Adjusting the biaxial strain in the (010) plane to obtain a chosen strain normal to the plane for Ti3GeO8 (Cmmm)

Using Quantum ESPRESSO 7.5 with PBE, runs at several settings were made to find the biaxial strain in the (010) plane at which the strain normal to the plane of Ti3GeO8 (Cmmm) is −0.4 %, within 0.1 %. Only the settings -2.4, -1.2, +1.2 and +2.4 % were available for the runs.

The search begins at −2.4 %, where the result is 0.8 %. It is known that a crystal that is stretched in a plane usually gets thinner across it. As the current value was too high, this pointed towards −1.2 %, and that run returned 0.4 %. A straight line through the last two runs reaches the target at about +1.2 %, so the next run was made at the nearest available setting, +1.2 %, which gives −0.4 %. That is within the tolerance, so this run concluded the search.